Which of 17 crystals that contain oxygen has a density of 4.79 g/cm³ within 0.10 g/cm³? To answer this, candidates were calculated one after another using rSCAN as implemented in VASP 6.6.1.

For all candidates, the mean atomic mass is available beforehand, as listed below.

| candidate | structure | mean atomic mass (u) |
|---|---|---|
| Al4CdO7 | C2/c | 27.7 |
| BaSrZr2O6 | P4/mmm | 50.3 |
| La2ScAlO6 | R-3 | 44.6 |
| Ta3NbN4O4 | Cm | 63.0 |
| GaInO3 | C2/m | 46.5 |
| InAgO2 | R-3m | 63.7 |
| HfGeO4 | Cmmm | 52.5 |
| In2CO3 | P6_3/mcm | 48.3 |
| Gd2O3 | P-3m1 | 72.5 |
| ZrTi2Pb3O9 | P4/mmm | 63.5 |
| YScTa2O8 | P2 | 52.0 |
| CaTi2PbO6 | P4/mmm | 43.9 |
| ZnNi2O4 | spinel | 35.3 |
| LaScTa2O8 | P2 | 56.1 |
| VGaO4 | Cmmm | 30.8 |
| Rb2NbBiO6 | Fm-3m | 56.9 |
| Ca2ZrSnO6 | Fm-3m | 38.6 |

The choice of the next candidate draws on earlier results for crystals that contain oxygen, in which a higher mean atomic mass was mostly accompanied by a higher density.

The first calculation, for BaSrZr2O6, yields a density of 5.75 g/cm³. As the result exceeds the target, we turned to Ca2ZrSnO6, whose mean atomic mass is lower (38.6 u). The calculated value is 4.79 g/cm³. This crystal meets the requirement, and no further candidates were examined.